### Locating a specified formation energy among crystals that contain lead

Objective: identify which of 9 crystals that contain lead has a formation energy of -0.47 eV/atom, within 0.10 eV/atom. The formation energy is calculated with MACE-MPA-0 in MACE, one candidate at a time. Known volumes per atom of the candidates, from earlier calculations, are as follows.

```
candidate           volume per atom (Å³)
CdCuPb2O4 (P4/mmm)                17.030
GePb2O6 (C222)                    23.600
ZrAl2PbO6 (I-42m)                 10.778
HfNb2Pb3O9 (Cmmm)                 14.090
K2Pb2SbP (P3m1)                   36.191
CuPbTe2 (P4/mmm)                  28.952
SiPbC2 (P-4m2)                    14.456
BaSrTiPbO6 (Cm)                   14.189
FePb2TeSe2 (P3m1)                 26.643
```

For crystals that contain lead, earlier results show that those with a larger volume per atom mostly have a higher formation energy. The next candidate is chosen on this basis.

The search starts with GePb2O6, which gives -0.98 eV/atom.

The result is below the target, so the next candidate has a larger volume per atom: CuPbTe2, at 28.952 Å³. It gives 0.03 eV/atom.

By a linear estimate from the last two results, the target lies at a volume per atom near 26.302 Å³. FePb2TeSe2, at 26.643 Å³, is the closest remaining candidate and gives -0.25 eV/atom.

The volume per atom window set by the results and the search rule, 23.600 Å³ to 26.643 Å³, contains no untried candidate, so the search ends without a match. The closest result was for FePb2TeSe2, which gave -0.25 eV/atom.